The biaxial strain in the (001) plane giving a volume per atom of 13.074 Å³ ± 0.020 Å³ for ZrTiO4 (P2/c) is sought. Runs are made with rigid-ion Morse in LAMMPS 22 Jul 2025. Calculations can be carried out at -2.4, -1.2, 0, +1.2 and +2.4 % and at no other settings.

A first run at 0 % gives 12.839 Å³. Because stretching a crystal usually gives it more volume, and the value obtained so far is too low, the search was moved to +1.2 %. This run gave 12.943 Å³.

By a straight line through the two latest results, the target lies at about +2.7 %. The run at +2.4 %, nearest to it, gives 13.072 Å³. This is within the tolerance, and the search ends.